# Finding the biaxial strain in the (100) plane that gives HfSnS4 (P2/m) a chosen volume per atom

For HfSnS4 (P2/m), we search for the biaxial strain in the (100) plane that gives a volume per atom of 22.50 Å³, within 0.06 Å³, using SevenNet-l3i5+D3(BJ) as implemented in SevenNet 0.13.0. We compute this quantity only at -1.5, 0, +1.5 and +3 %.

A first calculation at 0 % gives 22.08 Å³.

With the current value too low, we turn to +3 %, because stretching a crystal usually gives it more volume. This run yields 22.85 Å³.

The straight line through the two most recent points crosses the target at roughly +1.6 %. Running at +1.5 %, as close as the settings allow, gives 22.47 Å³.

This result lies within the tolerance, and the search ends.